## Matching a required minimum direct gap within a set of crystals that contain silver

Which of 8 crystals that contain silver has a minimum direct gap of 1.44 eV, within 0.06 eV? The minimum direct gap is calculated with MS2 in GPAW, one candidate at a time. These calculations use geometries relaxed earlier with r2SCAN.

The mean atomic mass of each candidate is already known:

| candidate | mean atomic mass (u) |
|---|---|
| YAg3Br6 (Fm-3m) | 89 |
| Cs2AgSbCl6 (Fm-3m) | 71 |
| AlGaAg2Te4 (I-4) | 103 |
| Al2CuAgTe4 (I-4) | 92 |
| K5AgSe3 (P-62m) | 60 |
| Ag3SBr (R3) | 87 |
| AgCSN (R3m) | 41 |
| GaAgTeS (I2_12_12_1) | 84 |

Earlier results for crystals that contain silver show that those with a higher mean atomic mass mostly have a smaller minimum direct gap. Used this to choose the next candidate.

1. Began with Cs2AgSbCl6 and got 2.50 eV.
2. Result above target. Next candidate Al2CuAgTe4, whose mean atomic mass of 92 u is higher. It gives 1.47 eV.

This is the crystal sought (target 1.44 eV). Search stopped after two runs.